Question: at which biaxial strain in the (110) plane does the phonon-limited electron mobility at 300 K of SrTe (rock salt) reach 63 cm²/(V s), within 1 cm²/(V s)? Answered by calculations with PBEsol in Quantum ESPRESSO. The mobility also draws on other calculations: HSE06 bands from VASP, and GGA electron–phonon couplings from Quantum ESPRESSO. Runs can be set up at -1.2, 0, +1.2 and +2.4 %. Intermediate settings are not possible.

Initial setting 0 %. Result: 71 cm²/(V s). Above target. To find the direction, a second run at -1.2 %: 76 cm²/(V s).

A linear estimate gives about +1.9 %. Run at +2.4 %, nearest possible: 62 cm²/(V s). The target was 63 cm²/(V s), and this result is within tolerance. Done.